Worked exercise: using PBEsol in SIESTA, determine the share of Nb replaced by W for which the volume per atom of NbVC (P3m1) equals 11.67 Å³ to within 0.05 Å³. The settings at which a run can be made are 0, 33.3, 66.7 and 100 %, and none besides.

The opening run is made at 66.7 %, and it returns 11.78 Å³.

We are above the target, but with only one point we cannot say which way to move. A run at 33.3 % gives 12.04 Å³.

The direction was wrong, so 100 %, on the opposite side, comes next, giving 11.54 Å³.

Between 66.7 % and 100 % there are no further settings, and although their results straddle 11.67 Å³, neither is close enough. We report 66.7 % as the closest, at 11.78 Å³. Drawing a straight line between the two results, the target would be met at about 82 %.